Screening crystals that contain scandium for a given formation energy

Using GPAW with WC, the formation energy is calculated for candidates from 14 crystals that contain scandium, one at a time, until one reaches −1.00 eV/atom within 0.10 eV/atom.

The candidates and their mean nearest-neighbour distance, as obtained in earlier calculations, are tabulated below.

```
candidate,structure,mean nearest-neighbour distance (Å)
LaScO3,P3m1,2.179
ScAuSn,half-Heusler,2.783
Sc3C2Br,P-3m1,2.361
YSc2N3,P-3m1,2.284
ScGa2InO6,R3,2.015
ScSbO4,Cmmm,1.995
YScO3,P3m1,2.150
ScAlN2,R-3m,2.112
Sc3C2I,P-3m1,2.411
ScPdSb,half-Heusler,2.726
Sc3AgAs2Se2,P-4m2,2.586
ScGa2InO6,P-6m2,1.995
ScN,P6_3/mmc,2.131
ScAlGa2O6,R3,1.942
```

In earlier work on crystals that contain scandium, those with a larger mean nearest-neighbour distance were mostly found to have a higher formation energy. Candidates are picked with this in mind.

LaScO3 is taken first, and its formation energy is −3.40 eV/atom. The value falls short of the target, so the next candidate should have a larger mean nearest-neighbour distance. ScAuSn, at 2.783 Å, gives −0.85 eV/atom. Linear estimate from the last two results: mean nearest-neighbour distance about 2.747 Å. Closest remaining candidate: ScPdSb, at 2.726 Å. Result: −1.08 eV/atom. With this the search is complete after three runs: this is the crystal required.